We wish to determine the biaxial strain in the (0001) plane that brings the band gap of ScInN2 (P3m1) to 1.45 eV, to within 0.05 eV. The calculations are made in GPAW with PBE. Before these calculations were made, the structures were relaxed with PBEsol. In the present case, a calculation can be run at 0, +1.2, +2.4 and +3.6 % only.

A first calculation is made at 0 %. The result is 1.56 eV. Since the first run sat at the edge of the available settings and its value was too high, the remaining settings all lie on one side. Of these, +1.2 % is tried next and gives 1.43 eV. The result meets the target of 1.45 eV within the tolerance, and no further runs are needed.